This entry documents a search for the shear strain between [100] and [001] at which K3Ta2NbO9 (P4/mmm) attains a minimum direct gap of 2.53 eV (tolerance 0.01 eV), using r2SCAN in the unnamed code. The search is restricted to the computed settings, namely 0, +2.25, +4.5 and +6.75 %.

The run at +6.75 %, the first of the series, gives 2.43 eV.

A value that is too low at the outermost setting leaves only one direction open. This was the outcome of the first run, and the search continued with +2.25 %, which gave 2.60 eV.

From the last two points, a linear estimate puts the target at roughly +4.1 %. The nearest setting is +4.5 %, where the result is 2.53 eV.

This is within the tolerance, and the search ends here.